Finding the biaxial strain in the (0001) plane that gives Hf3SnS8 (P-3m1) the wanted volume per atom

We seek the biaxial strain in the (0001) plane at which Hf3SnS8 (P-3m1) attains a volume per atom of 21.914 Å³ to within 0.070 Å³, determining it through PBE+D3(BJ) calculations in VASP. Calculations are available only at 0, +1, +2 and +3 %, so the answer has to be drawn from these settings.

The opening run is made at 0 % and returns 21.780 Å³.

The result so far was too low, and since stretching a crystal usually gives it more volume, the next run used +2 %, which gave 22.438 Å³.

Since the results at 0 % and +2 % bracket the target, +1 %, lying between them, is tried next and yields 22.112 Å³.

Although the neighbouring settings 0 % and +1 % bracket the target of 21.914 Å³, neither result lies within the tolerance, so no setting meets the requirement. Of the two, 0 % comes closest with 21.780 Å³, and linear interpolation places the target at about +0.4 %.